Adjustment of shear strain between [001] and [110] toward a set band gap for MgO (rock salt)

At which shear strain between [001] and [110] does the band gap of MgO (rock salt) come to 6.14 eV, within 0.01 eV? This was answered with HSE06 calculations in VASP 6.6.1. The calculations used structures relaxed beforehand with PBEsol. Runs were possible only at 0, +2.25, +4.5 and +6.75 %.

The search started at 0 %, which gave 6.43 eV.

Since the opening run sat at the edge of the available settings and came out too high, only one direction was left to search. +4.5 % followed and returned 6.24 eV.

A straight line through the last two runs reached the target at about +6.9 %. The nearest available setting, +6.75 %, gave 6.13 eV.

This was close enough to 6.14 eV to end the search. In total it took three runs.